Among 11 palladium-doped crystals, one with a substitution energy within 0.060 eV of 8.985 eV is sought. Calculations are performed with PBE in VASP 6.6.1 for a single candidate at a time. For each candidate, the distance to the site's neighbours is available from earlier calculations. The values are as follows.

\begin{tabular}{lrrr}
\hline
candidate & crystal structure & defect & mean distance to neighbours (Å) \\
\hline
ZrPtSi & Pnma & Pd-doped, cell of 24 atoms & 2.52 \\
NiSi2 & fluorite & Pd-doped, cell of 24 atoms & 2.46 \\
Ca4Ag2PbBi & R-3m & Pd-doped, cell of 32 atoms & 3.50 \\
SrPt2 & cubic Laves & Pd-doped, cell of 24 atoms & 2.80 \\
Pt2Rh & CdI2 type & Pd-doped, +1.5\% biaxial strain in the (0001) plane, cell of 27 atoms & 2.79 \\
Al4CoAg & R-3m & Pd-doped, cell of 24 atoms & 2.57 \\
Al8CoCuRu2 & P4/mmm & Pd-doped, cell of 48 atoms & 2.57 \\
ZnPtSn2 & P-3m1 & Pd-doped, cell of 36 atoms & 2.74 \\
AlNiCuRu & F-43m & Pd-doped, cell of 32 atoms & 2.63 \\
AlAg & P2/m & Pd-doped, cell of 32 atoms & 2.88 \\
HfTiO4 & Pmma & Pd-doped, cell of 24 atoms & 2.03 \\
\hline
\end{tabular}

The choice of candidates is guided by earlier results for palladium-doped crystals, in which a larger distance to the site's neighbours mostly accompanies a lower substitution energy.

Pd-doped Al4CoAg is calculated first. Its substitution energy is −0.846 eV.

This is too low, so a crystal with a smaller distance to the site's neighbours is taken next. The choice is Pd-doped NiSi2, with a distance to the site's neighbours of 2.46 Å, and it gives 0.716 eV.

As the result falls short of the target, the next candidate should have a smaller distance to the site's neighbours. Pd-doped HfTiO4, at 2.03 Å, is chosen and yields 8.974 eV.

This crystal therefore meets the target of 8.985 eV, and the search concludes after three runs.